The aim here is to find the pressure that gives Na2O (antifluorite) a minimum direct gap of 4.207 eV, within 0.050 eV. All runs use HSE06@PBE, in GPAW 26.7.0. The geometry of each crystal was relaxed beforehand, using PBEsol. The calculations cover only the settings 0, 5, 10 and 15 GPa.

The first setting is 15 GPa. It gives 4.440 eV. Too high a result at the end of the range leaves only one direction open. The first run gave such a result. The next run therefore uses 10 GPa. It yields 4.177 eV.

The result is close enough to the target. The search took two runs. Between the runs, an interpolation gives 10.57 GPa as the setting for exactly 4.207 eV.